Adjusting biaxial strain in the (001) plane to reach a target density in NbVO5 (Pm)

For NbVO5 (Pm), the biaxial strain in the (001) plane is sought at which the density equals 4.21 g/cm³ to within 0.01 g/cm³. The density is calculated with PBEsol using Quantum ESPRESSO. Calculations could be carried out only at the following settings: -0.8, 0, +0.8 and +1.6 %.

A first calculation was made at 0 %. It gave 4.33 g/cm³. The present result is too high, and because stretching a crystal usually lowers its density, the appropriate side of the range is clear. The next run, at +1.6 %, returned 4.21 g/cm³. This result falls within the accepted tolerance around the target of 4.21 g/cm³. No further setting was tested.